Biaxial strain in the (001) plane needed for PbTiO3 (P4mm) to reach a target volume per atom

Calculations with PBEsol in Quantum ESPRESSO 7.5 were run to find the biaxial strain in the (001) plane that brought the volume per atom of PbTiO3 (P4mm) to 12.88 Å³ within 0.02 Å³. Runs were restricted to -2, -1, 0, +1 and +2 %.

The starting point was 0 %. The result was 12.70 Å³.

This was too low. With only one run, the direction was not yet known, so a second run was made at −1 %. It gave 12.88 Å³. This was within the tolerance, and the search ended after two runs.